## Sifting through crystals that contain manganese in pursuit of a given net spin moment per atom

We look for a crystal with a net spin moment per atom of 0.524 μB, within 0.040 μB, among 10 crystals that contain manganese, calculating one candidate after another with PBEsol in Quantum ESPRESSO. Earlier calculations already give the mean nearest-neighbour distance of each candidate, as the table below shows.

| candidate | mean nearest-neighbour distance (Å) |
|---|---|
| MnZnSeS (R3m) | 2.56 |
| MnAlSbS (R3m) | 2.42 |
| Ti2MnO4 (spinel) | 1.99 |
| Mn3Ni2AgP3 (Amm2) | 2.25 |
| Sr3Mn2O8 (R-3m) | 1.86 |
| MnCr3Si4 (R3) | 2.29 |
| MnBi (NiAs type) | 2.82 |
| Mn3Zn4Cr (P4/mmm) | 2.56 |
| Mn3Zn4Au (Cmmm) | 2.61 |
| MnCuO2 (C2/m) | 1.85 |

Previous results for crystals that contain manganese suggest a useful rule: where the mean nearest-neighbour distance is larger, the net spin moment per atom is mostly larger too. The search makes use of this.

The search opens with MnAlSbS, and the result is 1.240 μB. The last result is too high. Going to a smaller mean nearest-neighbour distance means Sr3Mn2O8, with 1.86 Å, and its result is 0.308 μB. Joining the last two results with a straight line gives a mean nearest-neighbour distance of about 1.99 Å for the target, and among the remaining crystals Ti2MnO4 (1.99 Å) lies nearest. Its result is 0.531 μB. That settles it: this is the crystal that meets the target of 0.524 μB.